Matching a required elastic constant C11 within a set of crystals that contain cobalt

Among 10 crystals that contain cobalt, we look for one whose elastic constant C11 is 139.4 GPa, to within 5.0 GPa. Each candidate is calculated in turn with BEEF-vdW, using VASP 6.6.1.

We begin from the formation energy of the candidates, available from earlier calculations and listed below.

| candidate | formation energy (eV/atom) |
|---|---|
| Fe2CoPb (F-43m) | 0.3797 |
| Fe2CoSn (F-43m) | 0.0196 |
| ZnFeCo2 (Heusler) | -0.0419 |
| FeCo2Pb (Heusler) | 0.3392 |
| Al4Co2RhRu (I4/mmm) | -0.7537 |
| Fe2CoGe (F-43m) | -0.1481 |
| GaFeCo2 (Heusler) | -0.2303 |
| Al4Co2AgRu (I4/mmm) | -0.4471 |
| InFeCo2 (Heusler) | 0.0710 |
| In2Co (P4/mmm) | 0.0769 |

Among crystals that contain cobalt, a higher formation energy has mostly gone together with a lower elastic constant C11 in earlier results, and the search makes use of this.

The search starts with InFeCo2. Its elastic constant C11 is 198.3 GPa.

This is too high, so the next candidate should have a higher formation energy: Fe2CoPb, with a formation energy of 0.3797 eV/atom. It gives 141.5 GPa.

With this, the crystal that matches the target of 139.4 GPa has been found.